**Screening films with (11-20) faces that contain selenium by electron affinity**

The task is to find which of 15 films with (11-20) faces that contain selenium has an electron affinity of 3.877 eV, within 0.040 eV. The electron affinity is calculated with LDA in VASP 6.6.1, one candidate at a time. Earlier calculations give the band gap of every candidate. These values are collected in the following table.

| candidate | crystal structure | film | band gap (eV) |
|---|---|---|---|
| LiBSe2(11-20) | P3m1 | 5.3 Å | 1.0 |
| Zn2SeS(11-20) | P3m1 | 5.8 Å | 2.4 |
| Zn5TeSe4(11-20) | R3m | 6.0 Å | 1.7 |
| CdHgSeS(11-20) | R3m | 8.4 Å | 0.9 |
| Zn4SeS3(11-20) | P3m1 | 7.6 Å | 2.5 |
| ZnCdTeSe(11-20) | R3m | 8.4 Å | 1.5 |
| Mg4Se3S(11-20) | R3m | 6.2 Å | 2.6 |
| TlBiTeSe(11-20) | R3m | 8.7 Å | 0.7 |
| Pb3TeSeS(11-20) | P3m1 | 6.4 Å | 0.4 |
| Cd2TeSe(11-20) | P3m1 | 11.0 Å | 1.2 |
| Zn2TeSe(11-20) | P3m1 | 4.1 Å | 2.7 |
| CdHgTeSe(11-20) | P3m1 | 8.8 Å | 1.0 |
| MgHgSe2(11-20) | P3m1 | 6.4 Å | 1.6 |
| Hg2TeSe(11-20) | P3m1 | 6.6 Å | 1.0 |
| ZnCdSe2(11-20) | R3m | 4.1 Å | 2.0 |

Earlier results for films with (11-20) faces that contain selenium show that those with a larger band gap mostly have a smaller electron affinity. This guides the choice of the next candidate.

The first candidate is Zn2TeSe(11-20), whose electron affinity comes out as 3.255 eV. The value falls short, so we pick MgHgSe2(11-20), whose band gap is smaller at 1.6 eV. It yields 4.293 eV. Joining the last two results by a straight line, we expect the target at a band gap of about 2.0 eV. Among those left, ZnCdSe2(11-20) (2.0 eV) is nearest and gives 3.884 eV. This crystal is therefore the one we were looking for.